# Which of the crystals that contain iodine has the wanted longitudinal speed of sound

We seek, among 10 crystals that contain iodine, a crystal whose longitudinal speed of sound is 3.0 km/s, to within 0.1 km/s. Candidates are calculated one after another with PBEsol in Quantum ESPRESSO. Earlier calculations give the mean nearest-neighbour distance of every candidate. These values are collected in the following table.

```
candidate                  mean nearest-neighbour distance (Å)
CsPbI3 (cubic perovskite)                                 3.39
Cs3NaI4 (Pm-3m)                                           3.72
K4I3Cl (Pm-3m)                                            3.42
Rb4IBr3 (Pm-3m)                                           3.49
Cs2IBr (Heusler)                                          3.80
KNa3I4 (Pm-3m)                                            3.29
Cs4I3Br (Im-3m)                                           3.85
Ca2AsI (R-3m)                                             3.00
Na4H3I (Pm-3m)                                            2.81
KLi3I4 (Pm-3m)                                            3.15
```

Among crystals that contain iodine, a larger mean nearest-neighbour distance has in earlier results mostly gone together with a lower longitudinal speed of sound. The search draws on this tendency.

The first candidate is CsPbI3. Its longitudinal speed of sound comes out as 2.4 km/s. The result falls short of the target. We therefore turn to KLi3I4, whose mean nearest-neighbour distance of 3.15 Å is smaller. Its value is 2.9 km/s. This meets the target of 3.0 km/s within the tolerance. The crystal sought has been found after two runs.